K2SnCl6 (Fm-3m): finding the biaxial strain in the (001) plane that gives the wanted density

The task: find the biaxial strain in the (001) plane at which K2SnCl6 (Fm-3m) has a density of 2.70 g/cm³, within 0.01 g/cm³. We use r2SCAN in VASP 6.6.1 for each run. Only a fixed set of settings can be run: -2, -1, 0, +1 and +2 %.

First run: at 0 %, we get 2.72 g/cm³.

With the value too high, we look to what we know: stretching a crystal usually lowers its density. This points to +1 %, which gives 2.70 g/cm³. The search ends here, after two runs, since this result meets the target within the tolerance.